For ScTaO4 (Cmmm), find the biaxial strain in the (100) plane that gives a band gap of 2.51 eV, within 0.01 eV. Method PBEsol, program VASP. Choice of setting is restricted to -3, -2, -1 and 0 %.

Run 1, at 0 %, gives 2.54 eV. With the first run at an end of the range and its value too high, only one direction is left. Running -1 % gives 2.51 eV. The target of 2.51 eV is met within tolerance, so the search stops here.